Runs with PBE in VASP are used to find the biaxial strain in the (0001) plane at which the maximum zone-centre phonon frequency without LO shift of NaSbO3 (R-3) equals 636 cm⁻¹ within 2 cm⁻¹. Calculations are available only at the following settings: -1.2, 0, +1.2 and +2.4 %.

Starting at 0 %, the run gives 621 cm⁻¹. Since the result is too low and one run cannot tell the direction, a second run follows at +2.4 %. It gives 602 cm⁻¹.

A straight line through the last two runs reaches the target at about −1.9 %. The nearest available setting is −1.2 %, which gives 637 cm⁻¹. Here the result meets the tolerance, and the search ends.

The following table summarises each of these runs in the order in which they were made.

| strain (%) | max. phonon at Γ, no LO shift (cm⁻¹) |
|---|---|
| 0 | 621 |
| 2.4 | 602 |
| −1.2 | 637 |